We determine, with PBE calculations in VASP, the strain along [010] under uniaxial stress that brings the volume per atom of KZr2BiO6 (Pmm2) to 15.03 Å³ within 0.01 Å³. Calculations are available only at 0, +1.2, +2.4 and +3.6 %.

A first calculation at 0 % gives 14.83 Å³. It is known that stretching a crystal usually gives it more volume. With the value so far too low, the search moves to +2.4 %, which yields 14.96 Å³. From a linear estimate through the last two points, the target lies at about +3.7 %. The run at the nearest available setting, +3.6 %, gives 15.03 Å³. The target value 15.03 Å³ is reached within the tolerance, which ends the search.

The following table collects every run described above, ordered as they were carried out.

| strain (%) | volume per atom (Å³) |
|---|---|
| 0 | 14.83 |
| 2.4 | 14.96 |
| 3.6 | 15.03 |